We look for a crystal with an effective hole mass of 1.6 mₑ within 0.1 mₑ among 8 crystals of space group P6_3/mmc. Each candidate gets its own r2SCAN+D3(BJ) calculation in the unnamed plane-wave code.

We start from the minimum direct gap of the candidates, which earlier calculations provide and the following table shows.

```
candidate  minimum direct gap (eV)
InTe                           0.8
MoS2                           1.7
SrTiO3                         2.2
WSe2                           1.6
WS2                            1.9
LiTaO2                         2.1
NaTaO2                         2.0
InSe                           0.9
```

Among crystals of space group P6_3/mmc, a larger minimum direct gap mostly goes with a larger effective hole mass, according to earlier results. This guides our choice of candidates. MoS2 comes first. Its effective hole mass is 0.7 mₑ. The value lies below the target, so the next candidate has a larger minimum direct gap: SrTiO3 at 2.2 eV, giving 1.5 mₑ. The result satisfies the target 1.6 mₑ, so the search ends here. It takes two runs.